We calculate the maximum zone-centre phonon frequency without LO shift of TiS2 (CdI2 type) with rev-vdW-DF2 in VASP at several values of the biaxial strain in the (0001) plane, and stop when it reaches 364.30 cm⁻¹ within 1.00 cm⁻¹. We restrict the search to -1, 0, +1 and +2 %, since the setup allows runs at these settings only.

We start at 0 % and get 371.51 cm⁻¹.

This is too high, and one run does not show which way to go, so we make a second run at +1 %. It gives 364.07 cm⁻¹.

This lies within the tolerance, and the search closes after two runs.

An interpolation between the runs puts the exact value of 364.30 cm⁻¹ at about +0.97 %.